We sought the strain along [1-100] under uniaxial stress at which the band gap of Zn3AlInO6 (R3m) reaches 1.38 eV, within 0.01 eV, using PBEsol calculations in SIESTA. Only the settings -3.6, -2.4, -1.2 and 0 % are accessible in the present set of runs.

We started at 0 %, which gives 1.47 eV. -1.2 % was tried next, because the first run, made at the end of the range of settings, gave a value that was too high and left candidates on one side only. It gave 1.44 eV.

At -3.6 %, the setting closest to the linear estimate of -3.6 %, the result is 1.38 eV. This lies within the tolerance, and the search for 1.38 eV ended after three runs.